The question here is which biaxial strain in the (001) plane brings the maximum atomic spin moment of Fe5Co3Pt2 (P4/mmm) to 2.795 μB within 0.007 μB, and we address it with PBEsol in GPAW 26.7.0. Runs were possible at -3, -2, -1 and 0 % and at no other settings, which limits the question to these points.

We begin at −3 %, which yields 2.763 μB. With the first run at a limit of the range and its value too low, the search could move in one direction only. It turned next to −2 %, and the result was 2.797 μB. This lies within the tolerance, so the search ends here. An interpolation between the runs places an exact value of 2.795 μB at roughly −2.06 %.